## Band gap of SnSeS (P1) as a function of biaxial strain in the (001) plane

The aim is to find the biaxial strain in the (001) plane at which SnSeS (P1) has a band gap of 0.76 eV, within 0.01 eV. The band gap is calculated with PBE+D3(BJ) in GPAW. Calculations are available only at -0.5, 0, +0.5 and +1 %.

At 0 %, the first run yields 0.72 eV. This lies below the target, and the direction is not yet known. The second run, at +1 %, gives 0.63 eV.

The last two runs, joined by a straight line, point to about -0.44 %. At -0.5 %, the nearest available setting, the result is 0.76 eV. At -0.5 %, with 0.76 eV, the result lies within the tolerance, and the search ends after three runs.